The search covers 14 crystals of space group I4/mmm that contain oxygen. The goal is a density of 4.5 g/cm³, within 0.2 g/cm³. Each candidate is calculated in turn with PBEsol in ABINIT.

The mean atomic mass of each candidate is already known:

```
candidate   mean atomic mass (u)
Ba2PbO4                     78.0
Ta2O5                       63.1
SrO2                        39.9
Mg3ZnO4                     25.3
Rb2K2Br2O                   60.7
BaO2                        56.4
Ca2GeO4                     31.0
InO                         65.4
SiO2                        20.0
BaLi2Ta2O7                  52.1
Ba2SnO4                     65.3
Li2MgTa2O7                  42.7
CaO2                        24.0
Na2HgO2                     55.7
```

The candidates are crystals of space group I4/mmm that contain oxygen. In earlier results for such crystals, a higher mean atomic mass mostly went with a higher density. This rule guides the search.

First comes Ba2SnO4, with a density of 6.6 g/cm³. Since this exceeds the target, the search moves to a lower mean atomic mass. Li2MgTa2O7 has 42.7 u and gives 6.2 g/cm³. The result lies above the target. Next is CaO2, with a lower mean atomic mass of 24.0 u. It gives 3.4 g/cm³. A straight line through the last two results reaches the target at a mean atomic mass near 31.3 u. The closest candidate still left is Ca2GeO4 (31.0 u), which gives 4.4 g/cm³. This is the crystal sought. The search took four runs.